Which of 14 films that contain nitrogen has a minimum direct gap of 2.76 eV, to within 0.04 eV? The minimum direct gap is obtained candidate by candidate from LDA calculations in VASP 6.6.1.

From earlier calculations, the candidates have the following values of mean nearest-neighbour distance.

| candidate | crystal structure | film | mean nearest-neighbour distance (Å) |
|---|---|---|---|
| Al2Ga2In2As5N(11-20) | – | 8 Å, N at the surface | 2.28 |
| Si3N4(0001) | P6_3/m | 7.2 Å | 1.67 |
| TaNO(001) | P2_1/c | 5.1 Å | 1.93 |
| LuScAlN3(010) | Imm2 | 4.5 Å | 2.08 |
| Si2GeN4(010) | P2_1/m | 7.4 Å | 1.70 |
| MgGeN2(100) | Pna2_1 | 10.9 Å | 1.85 |
| AlInSbN(11-20) | R3m | 3.8 Å | 2.06 |
| Sc3Ga2N5(100) | C2/m | 10.4 Å | 2.06 |
| Si2N2O(010) | Cmc2_1 | 5.5 Å | 1.63 |
| B2PN(11-20) | R3m | 5.8 Å | 1.56 |
| InN(10-10) | wurtzite | 12.2 Å | 2.09 |
| ScAl2GaN4(110) | – | 8 Å, Ga at the surface | 2.04 |
| GaAlN2(11-20) | P3m1 | 4.7 Å | 1.83 |
| Li2TaNbN4(010) | C2/m | 6.1 Å | 1.95 |

Earlier calculations on films that contain nitrogen indicate that mean nearest-neighbour distance and minimum direct gap mostly move in opposite directions: a larger mean nearest-neighbour distance usually accompanies a smaller minimum direct gap. The candidates are chosen accordingly.

1. Calculated first, Al2Ga2In2As5N(11-20) has a minimum direct gap of 0.87 eV.
2. The value lies below the target. The search therefore moves to Si2N2O(010), with a smaller mean nearest-neighbour distance of 1.63 Å, and obtains 2.76 eV.

The result matches the target of 2.76 eV within the tolerance, so this is the crystal that was looked for.